We search 10 crystals that contain indium for one with a minimum direct gap of 2.81 eV, give or take 0.10 eV, running B3LYP in VASP 6.6.1 for one candidate at a time. We take structures that were relaxed beforehand with PBEsol, not with the method of these calculations.

Each candidate comes with a known mean atomic mass, as follows:

```json
[
  {"candidate": "In2O3 (R-3c)", "mean atomic mass (u)": 56},
  {"candidate": "In3SbAs2 (I-4m2)", "mean atomic mass (u)": 103},
  {"candidate": "GaInN2 (P3m1)", "mean atomic mass (u)": 53},
  {"candidate": "ScGaIn2N4 (P3m1)", "mean atomic mass (u)": 50},
  {"candidate": "In3AuSb2Te2 (P-4m2)", "mean atomic mass (u)": 130},
  {"candidate": "AlIn3N4 (P3m1)", "mean atomic mass (u)": 53},
  {"candidate": "LiIn3Sb2Te2 (P-4m2)", "mean atomic mass (u)": 106},
  {"candidate": "Al3In2P5 (R3m)", "mean atomic mass (u)": 47},
  {"candidate": "ScInN2 (R-3m)", "mean atomic mass (u)": 47},
  {"candidate": "Al3InAs4 (R3m)", "mean atomic mass (u)": 62}
]
```

Earlier results for crystals that contain indium show that those with a higher mean atomic mass mostly have a smaller minimum direct gap. This guides the choice of candidates.

We begin the search at GaInN2, which yields 1.83 eV. We need a higher value and turn to Al3In2P5, with a lower mean atomic mass of 47 u. It returns 2.78 eV. This crystal fits 2.81 eV, so the search closes after two runs.